**Finding an electron affinity match among films that contain strontium**

This search looks for a crystal among 12 films that contain strontium whose electron affinity comes to 1.07 eV, to within 0.20 eV. Each is calculated in turn with r2SCAN+D3(BJ)-ATM in the unnamed plane-wave code.

Band gap of the candidates, from earlier calculations:

```
candidate             crystal structure                    film  band gap (eV)
Sr2ZrTiO6(100)                     I4/m                   5.6 Å           4.07
Sr2ZnCu2S2O2(100)                I4/mmm                   6.0 Å           0.74
KSrCO3F(11-20)                    P-6m2                  13.1 Å           4.30
SrTiO3(100)                      I4/mcm                  11.1 Å           2.93
Sr3Ca3Ti6Se4O14(100)                  –  8 Å, Se at the surface           1.18
SrCl2(100)                         Pnnm                  13.2 Å           5.75
SrCaZn4P4(010)                     C2/m                   6.0 Å           1.07
SrHfO3(100)                        Pnma                   5.8 Å           3.70
SrCa4O5(010)                       C2/m                   6.8 Å           2.60
Sr2ZnAsP(110)                    Cmc2_1                   8.2 Å           1.40
SrF2(311)                      fluorite                   8.8 Å           5.88
Sr3Ca3Ti6S4O14(100)                   –   8 Å, S at the surface           1.63
```

Earlier results for films that contain strontium show that a larger band gap mostly comes with a smaller electron affinity. This guides the choice of candidate.

First candidate: KSrCO3F(11-20). Electron affinity: 1.46 eV.

Result too high. Next candidate SrCl2(100), band gap 5.75 eV, larger than before. Result 2.01 eV.

SrCl2(100) breaks the rule of thumb. Other factors besides band gap matter here. Result too high. Next candidate SrF2(311), band gap 5.88 eV, larger than before. Result 0.96 eV.

That matches the target of 1.07 eV, so this crystal is the answer. Search closed after three runs.